We searched 11 crystals of space group I-4m2 for one with an electronic permittivity of 4.87, within 0.06, calculating the electronic permittivity of each candidate in turn with PBE in VASP.

For each candidate, the band gap was available from previous calculations. These values are listed here.

| candidate | band gap (eV) |
|---|---|
| LaNbSi2O8 | 2.296 |
| NbAlSi2O8 | 3.090 |
| Ca2CrWO8 | 2.748 |
| ScNbSi2O8 | 2.855 |
| LaScAs2O8 | 3.326 |
| YNbSi2O8 | 2.626 |
| Y2AsPO8 | 4.051 |
| Ce2SiSnO8 | 1.334 |
| Zr2TiSiO8 | 3.505 |
| Hf2SiPbO8 | 1.960 |
| LaTaO4 | 2.293 |

We used a trend seen in earlier results for crystals of space group I-4m2: a larger band gap mostly went with a lower electronic permittivity.

1. The search began with Zr2TiSiO8. Its electronic permittivity was calculated as 4.70.
2. The result was below the target, and we moved to a smaller band gap with LaScAs2O8 (3.326 eV), which gave 3.94.
3. With LaScAs2O8, the result moved away from the target although the rule of thumb suggested otherwise, so the band gap was not the only factor at work. The search continued. Since the value was too low, the next candidate had a smaller band gap. This was LaNbSi2O8, with a band gap of 2.296 eV, and it gave 4.62.
4. A linear estimate from the last two results placed the target near a band gap of 1.917 eV. The closest remaining candidate was Hf2SiPbO8 (1.960 eV), which gave 4.91.

With this result close enough to 4.87, the search among the crystals was complete.